Strain along [0001] under uniaxial stress needed for a given density in Sc4ZnGa2Ru (R-3m)

Which strain along [0001] under uniaxial stress gives Sc4ZnGa2Ru (R-3m) a density of 5.87 g/cm³, within 0.01 g/cm³? Runs with PBEsol in GPAW 26.7.0 settle it. The search is limited to -2.25, -1.5, -0.75 and 0 %, as runs at other settings are not possible.

First run: 0 %, result 5.78 g/cm³.

So far the result is too low. Because stretching a crystal usually lowers its density, the search moves to −1.5 %, which gives 5.84 g/cm³.

By a straight line through the last two points, the target lies at about −2.25 %. −2.25 % is the nearest setting and gives 5.87 g/cm³.

Close enough to the target. Search finished after three runs.